Search over share of Hf replaced by Zr for a chosen lattice parameter c of HfInN2 (P4/nmm)

The target is a lattice parameter c of 9.484 Å for HfInN2 (P4/nmm), with a tolerance of 0.001 Å. The setting varied is the share of Hf replaced by Zr. Each run uses r2SCAN in the unnamed code. Calculations are available only at 0, 25, 50, 75 and 100 %.

Run 1 is at 100 % and gives 9.487 Å. A value that is too high came from the first run. That run used a setting at the end of the range. The remaining candidates all lie on one side. 50 % comes next. The result is 9.481 Å. The last two runs define a straight line. It meets the target at about 75 %. The next run is at 75 %, the nearest available setting, and gives 9.484 Å. This is within the tolerance. The search ends here.